Band gap across crystals of space group Cm that contain selenium: a targeted search

Among 10 crystals of space group Cm that contain selenium, one is sought whose band gap lies within 0.1 eV of 0.5 eV. Each candidate is calculated in turn with r2SCAN in GPAW 26.7.0. The structures used here come from an earlier relaxation carried out with PBE. Below is the known mean atomic mass of every candidate.

| candidate | mean atomic mass (u) |
|---|---|
| LiSbSe2 | 72 |
| Ge6SnTe6Se | 100 |
| Cd6SnTe6Se | 117 |
| K2Na3Ag3Se4 | 66 |
| Ti2Tl2AsPSe10 | 88 |
| Cd3TeSeS | 96 |
| Zn4TeSe3 | 78 |
| Zn3TeSeS | 72 |
| Na3Tl2Ag3Se4 | 93 |
| Bi2SeC | 127 |

Earlier work on crystals of space group Cm that contain selenium shows that a higher mean atomic mass is mostly found together with a smaller band gap, and this is used to direct the search.

The first candidate is K2Na3Ag3Se4, and its band gap comes out at 1.3 eV. This is too high, so a crystal with a higher mean atomic mass is taken next: Na3Tl2Ag3Se4, with 93 u. It gives 1.4 eV. Na3Tl2Ag3Se4 does not follow the working rule: its result lies further from the target. The mean atomic mass cannot be the whole story, so the search proceeds. Since the value lies above the target, Bi2SeC is chosen for its higher mean atomic mass of 127 u. Its result is 0.0 eV. Estimate (straight line through the last two results): mean atomic mass about 115 u. Nearest remaining: Cd6SnTe6Se (117 u). Result: 0.0 eV. Too low. Moving to a lower mean atomic mass, the search takes Ge6SnTe6Se, whose mean atomic mass is 100 u, and obtains 0.5 eV. This crystal meets the target of 0.5 eV, which concludes the search after five runs.